The question: at which biaxial strain in the (110) plane does the in-plane stress of Ge3Pb (P-4m2) reach 0.879 GPa, within 0.090 GPa? We answer it with r2SCAN calculations in VASP. The available settings are -1, -0.5, +0.5 and +1 %. No other values can be run.

The first run is at +0.5 %. It gives 0.442 GPa. The current result is too low. We know that more stretching needs more tensile stress. So we move to +1 %. The result there is 0.860 GPa. This meets the target of 0.879 GPa. The search took two runs.